Screening of crystals of four elements for effective hole mass

Calculations with PBEsol in Quantum ESPRESSO are used to search 13 crystals of four elements for an effective hole mass of 1.4 mₑ, within 0.1 mₑ. One candidate is calculated at a time.

Values of the minimum direct gap from earlier calculations are available for all candidates and are tabulated below.

```
candidate    structure  minimum direct gap (eV)
HfBN2Cl          I-4m2                    3.213
ZrAl2PbO6          R32                    2.792
ScAl2GaN4         R-3m                    2.164
ZrGe2SnO8         Cmmm                    1.797
Al2Ga6AsP7        P3m1                    1.217
Rb2KAsF6         Fm-3m                    4.506
Mg2TiGeO6           R3                    3.374
Zr2HfSiO8         C2/m                    2.575
ScAl2In3N6        P31m                    1.272
Mg2Cd2TeSe3       P3m1                    0.875
AlCuSeS             Cc                    1.267
Al2Ga4AsP5        Pmm2                    1.447
Si4GePbN8          I-4                    2.041
```

For crystals of four elements, earlier results indicate that the effective hole mass is mostly larger where the minimum direct gap is larger. This trend is used to select the next candidate.

1. The first candidate is Zr2HfSiO8, whose effective hole mass comes out as 2.4 mₑ.
2. Since the result exceeds the target, the next candidate should have a smaller minimum direct gap. This is Al2Ga6AsP7 (1.217 eV), which gives 0.3 mₑ.
3. Drawing a straight line through the two most recent results gives a minimum direct gap of roughly 1.928 eV. Among those left, Si4GePbN8 (2.041 eV) is nearest and yields 1.4 mₑ.

The search is therefore complete, with this crystal as the result after three runs.